# Locating a crystal with a specified volume per atom among crystals of space group C2/m

The aim is to find, among 12 crystals of space group C2/m, one with a volume per atom of 35.8 Å³ within 0.6 Å³. Candidates are calculated one by one using PBEsol in SIESTA. The mean atomic mass of each candidate is already known and is listed below.

```
candidate   mean atomic mass (u)
TiNbSi4                     42.2
TiNbN2                      42.2
SiGeSn                      73.1
BaSb2                      127.0
Ni3AuSn4                   106.0
MgZn4O5                     36.6
MgPb                       115.8
Na4AlAgSn2                  58.0
Ti2Ta3C5                    69.9
Co2PdPt                    104.8
Ga6SbPSe4                   73.9
TaMoC2                      75.2
```

Among crystals of space group C2/m, a higher mean atomic mass has mostly gone with a larger volume per atom in earlier results. The search uses this to decide which candidate to try.

The calculation for Na4AlAgSn2, the first candidate, yields a volume per atom of 26.0 Å³. Since the value is too low, Co2PdPt is tried next because of its higher mean atomic mass of 104.8 u. Its result is 12.9 Å³. The rule of thumb fails for Co2PdPt, whose result lies further from the target. The mean atomic mass alone does not decide the outcome, and the search carries on. As the value falls short of the target, a crystal with a higher mean atomic mass is chosen next. This is BaSb2, at 127.0 u, and the result is 35.5 Å³. As this falls within the tolerance, the search ends with this crystal after three runs.